Tuning the band gap of Sc2GaInO6 (R3) by biaxial strain in the (10-10) plane

Runs with PBE in Quantum ESPRESSO 7.5 determine at which biaxial strain in the (10-10) plane the band gap of Sc2GaInO6 (R3) comes to 3.200 eV, within 0.007 eV. No settings other than -2.25, -1.5, -0.75 and 0 % are available for runs.

First run at 0 %: 3.096 eV. Because the first run, at the end of the range, already came out too low, the search moves to the remaining side and continues with −0.75 %: 3.153 eV. A linear estimate through the last two results gives about −1.37 %. Nearest available is −1.5 %: 3.201 eV. The result is within the tolerance, and the search stops.